I want to know at which pressure the mean nearest-neighbour distance of Si4Ge4PbC (R3m) reaches 2.2917 Å, within 0.0020 Å. I answer this with PBE+rVV10L calculations in VASP 6.6.1. The available runs cover 0, 2, 4 and 6 GPa and nothing in between.

Starting at 0 GPa, I obtain 2.3201 Å. With the value too high, I used what is known from physics: pressure usually brings the atoms closer together. That pointed me to 4 GPa, and the run gave 2.2922 Å. That meets the target: at 4 GPa the value is 2.2922 Å, reached after two runs.